Among 10 crystals of space group P4mm, one with a volume per atom of 14.05 Å³, within 0.10 Å³, is wanted. Calculations with PET-OMat-S in UPET 0.3.1 treat one candidate at a time.

The mean atomic mass of every candidate is already known. The table lists it.

| candidate | mean atomic mass (u) |
|---|---|
| TiNbCr2N2 | 45.5 |
| AlNiCuW | 83.3 |
| GaCoCu2 | 63.9 |
| CoNi2Cu4Pt | 78.2 |
| HfTaNb2N4 | 75.2 |
| ScAl2GaN4 | 28.1 |
| Zn3Pb3Se4S2 | 99.8 |
| Al2NiCu | 44.1 |
| AlGaCu2Rh2Ru2 | 79.0 |
| SrHfO3 | 62.8 |

In earlier results for crystals of space group P4mm, the mean atomic mass and the volume per atom mostly rise together, so a higher mean atomic mass points to a larger volume per atom. This rule informs the choice.

We begin with CoNi2Cu4Pt, which gives 11.91 Å³. Too low a result points to a crystal with a higher mean atomic mass. The choice is AlNiCuW, with 83.3 u. It yields 13.00 Å³. Since the value is too low, the next candidate should have a higher mean atomic mass. For Zn3Pb3Se4S2 (99.8 u), the result is 25.12 Å³. After three runs, the search has not found the wanted crystal. The results and the guiding rule place its mean atomic mass between 83.3 u and 99.8 u, with 14.05 Å³ as the aim. No untried candidate falls in this interval. The nearest value came from AlNiCuW, with 13.00 Å³.